At which strain along [001] under uniaxial stress does the mean nearest-neighbour distance of BaZr2PbO6 (P4/mmm) come to 2.2386 Å, within 0.0010 Å? We answer this with calculations using PBEsol in Quantum ESPRESSO. Only the settings -1.6, -0.8, 0, +0.8 and +1.6 % were available for the calculations.

We start at 0 %, which gives 2.2491 Å. The value so far is too high. Since stretching a crystal usually moves its atoms apart, the next setting should lie on the side that corrects this, so we try -0.8 %, which gives 2.2427 Å. The straight line through the last two points meets the target at roughly -1.31 %. At -1.6 %, the closest available setting, the result is 2.2358 Å. Neither -1.6 % nor -0.8 % brings the result within the tolerance, although the target of 2.2386 Å lies between the two, and no setting sits between them. The best we can do is -1.6 %, which gives 2.2358 Å. Drawing a straight line between the two results, the target would be reached at about -1.28 %.